## Identifying a crystal with a specified density among crystals that contain silicon

The question is which of 11 crystals that contain silicon has a density within 0.30 g/cm³ of 8.17 g/cm³. HSE06 calculations in the unnamed plane-wave code are done for one candidate at a time. The table lists the mean atomic mass of the candidates, which is already available.

| candidate | structure | mean atomic mass (u) |
|---|---|---|
| PdPt3Si4 | P-1 | 100.5 |
| ZrHf2SiC4 | P3m1 | 65.5 |
| LiCo2Si | Heusler | 38.2 |
| Ni2Ir2SiGe | P4mm | 100.4 |
| PtIrSi2 | Pmc2_1 | 110.9 |
| NbW2Si6 | C222 | 69.9 |
| ZnAl2SiAs4 | I-42m | 55.9 |
| Ti2SiGeO8 | I-4m2 | 27.0 |
| SiS2 | I-42d | 30.7 |
| SiGe | Iba2 | 50.4 |
| Si2Ge3SnN8 | Pm | 36.1 |

Earlier results for crystals that contain silicon show that those with a higher mean atomic mass mostly have a higher density. This was used to guide the choice.

1. The first candidate is Ni2Ir2SiGe, with a density of 13.27 g/cm³.
2. The value exceeds the target. Next is ZnAl2SiAs4, whose mean atomic mass is lower, at 55.9 u. The result is 4.16 g/cm³.
3. A straight line through the last two results puts the target at a mean atomic mass of about 75.5 u. Of the crystals left, NbW2Si6 comes nearest, at 69.9 u, and gives 8.52 g/cm³.
4. From the last two results, a linear estimate gives roughly 68.8 u for the mean atomic mass. The candidate left that comes nearest is ZrHf2SiC4 (65.5 u). It gives 7.46 g/cm³.

Based on the results and the rule used to guide the search, the crystal sought should have a mean atomic mass between 65.5 u and 69.9 u. None of the remaining candidates falls within these limits, so the search was stopped. The nearest value came from NbW2Si6 (8.52 g/cm³).